The search concerns which of 11 crystals of space group C2/m that contain oxygen has a band gap of 1.519 eV to within 0.200 eV. Candidates are evaluated one by one using LDA in GPAW. All calculations were carried out on structures previously relaxed with PBE.

The following table gives the mean atomic mass of each candidate, which is known in advance.

| candidate | mean atomic mass (u) |
|---|---|
| Al2O3 | 20 |
| SrRuO3 | 47 |
| SiGe3O8 | 31 |
| AlGa2Cu3O6 | 38 |
| Cd2As2O7 | 44 |
| K8NbGaO8 | 34 |
| HfNbW2O8 | 64 |
| Y2Si2O7 | 31 |
| Rb8NbGaO8 | 54 |
| HfIrRu2O8 | 58 |
| GaInO3 | 47 |

Candidates are selected on the basis that, for crystals of space group C2/m that contain oxygen, earlier results mostly link a higher mean atomic mass with a smaller band gap. A value of 0.000 eV is obtained for SrRuO3, the first candidate. As the result is too low, K8NbGaO8 is calculated next, its mean atomic mass of 34 u being lower. It yields 0.000 eV. The result lies below the target, and the next candidate is therefore Al2O3, whose mean atomic mass is lower at 20 u. A value of 4.401 eV is obtained. The value exceeds the target, so a candidate with a higher mean atomic mass is chosen. For SiGe3O8 (31 u), 1.581 eV is obtained. This crystal is therefore the one sought, and the search was ended after four runs.